**Finding the strain along [0001] under uniaxial stress that gives GaN (wurtzite) a chosen uniaxial stress**

At which strain along [0001] under uniaxial stress does the uniaxial stress of GaN (wurtzite) come to -5.2 GPa, within 0.7 GPa? This is answered with calculations using PET-OMAD-S in UPET. At settings other than -2, -1, +1 and +2 %, no runs could be done.

Starting at -2 % gives a value of -6.8 GPa. Up to this point the value was too low. It is known that more stretching needs more tensile stress, so the search moved to -1 % and obtained -3.4 GPa. Settings -2 % and -1 % are neighbours, and their results bracket -5.2 GPa. Since neither result falls within the tolerance, no setting was found. The closest result, -6.8 GPa, belongs to -2 %. A linear estimate places the target at about -1.5 %.